## Au (fcc): setting the volume per atom through the choice of pressure

I searched for the pressure that gives Au (fcc) a volume per atom of 15.610 Å³, accepting a deviation of 0.060 Å³. All runs used EAM with LAMMPS. The available settings are limited to 0, 4, 8 and 16 GPa, so the answer has to be taken from among these.

At 0 GPa, the calculation gives 16.840 Å³.

Because pressure lowers the volume per atom, and the current value is too high, the appropriate next step is 4 GPa. The run there gives 16.481 Å³.

A straight line through the last two runs reaches the target at about 13.7 GPa. The nearest available setting is 16 GPa, which gave 15.623 Å³.

That is close enough to the target of 15.610 Å³, and the search concludes after three runs.